# Volume per atom of GaAlAs2 (C222) as a function of biaxial strain in the (010) plane

The aim is the biaxial strain in the (010) plane giving GaAlAs2 (C222) a volume per atom of 23.8 Å³, within 0.1 Å³, found by PBE calculations in GPAW 26.7.0. The computed data cover only the settings -1.5, 0, +1.5 and +3 %.

The first run, at +3 %, gives 24.5 Å³.

It is known that stretching a crystal usually gives it more volume. As the value obtained so far is too high, 0 % is chosen next and yields 23.8 Å³. The target of 23.8 Å³ is thus met within the tolerance.